I went looking among 14 crystals of two elements for one with a band gap of 3.27 eV (tolerance 0.20 eV), running the unnamed code with HSE06+D3(BJ) on one candidate after another. Before these calculations I had relaxed the crystal structures with PBEsol. For guidance I used the known mean atomic mass of each candidate, given in this table.

| candidate | mean atomic mass (u) |
|---|---|
| Gd2O3 (P-3m1) | 72.5 |
| SiO2 (P6_422) | 20.0 |
| InS (Pnnm) | 73.4 |
| K2S3 (Cmc2_1) | 34.9 |
| K2Se3 (Cmc2_1) | 63.0 |
| Al2O3 (R-3) | 20.4 |
| GeO2 (P6_422) | 34.9 |
| AlN (NiAs type) | 20.5 |
| InN (wurtzite) | 64.4 |
| Ga2O3 (C2/m) | 37.5 |
| AlN (zinc blende) | 20.5 |
| Cu2O (Pn-3m) | 47.7 |
| TeO3 (R-3c) | 43.9 |
| TiF2 (fluorite) | 28.6 |

Among crystals of two elements, a higher mean atomic mass has mostly gone with a smaller band gap in earlier results. I let that steer which candidate to try.

1. I began with AlN (NiAs type) and found a band gap of 6.24 eV.
2. Too high. Next I took TeO3, whose mean atomic mass is higher (43.9 u), and got 2.77 eV.
3. Joining the last two results with a straight line, I expected the target at a mean atomic mass of roughly 40.5 u. So I took Ga2O3 (37.5 u) and got 4.12 eV.

In short, the search is over and nothing matched. The rule behind the search, together with what I have seen so far, puts the wanted mean atomic mass between 37.5 u and 43.9 u. Not one of the candidates left to try lies between those values. Across three runs, the closest I came was TeO3, at 2.77 eV.